The task is to find the share of Pt replaced by Ir at which CoPt (P4/mmm) has a density of states near the Fermi level of 1.08 states/eV per atom, within 0.01 states/eV per atom. Each trial is a TM calculation in VASP. The crystal structures had been relaxed beforehand with PBEsol. The calculations can be carried out only at the following settings: 0, 6.25, 12.5 and 25 %.

At 12.5 % the calculation gives 1.06 states/eV per atom.

Since the result is too low and its trend is not yet known, a second calculation is carried out at 25 %, giving 1.12 states/eV per atom. Between 12.5 % and 25 % there are no further settings, and although their results straddle 1.08 states/eV per atom, neither is close enough. We report 12.5 % as the closest, at 1.06 states/eV per atom. Drawing a straight line between the two results, the target would be met at about 16.7 %.